Finding the share of As replaced by P at which AlAsO4 (P3_121) reaches a chosen mean nearest-neighbour distance

Using VASP with PBE, several runs were made to find the share of As replaced by P at which AlAsO4 (P3_121) has a mean nearest-neighbour distance of 1.70 Å, allowing a difference of 0.01 Å. No settings other than 0, 33.3, 66.7 and 100 % can be used in the calculations.

Starting at 33.3 %, the calculated value is 1.67 Å. The result lies below the target, but with only one run it is not clear which way to move. A second run at 66.7 % gives 1.62 Å. Following a straight line through the last two points, the target should be reached at about 13 %. At 0 %, the closest setting available, the result is 1.72 Å. No setting gives a result within the tolerance. The settings 0 % and 33.3 % are next to each other, and the target of 1.70 Å falls between their results. Of the two, 0 % comes closest with 1.72 Å, and a linear interpolation places the target at roughly 13 %.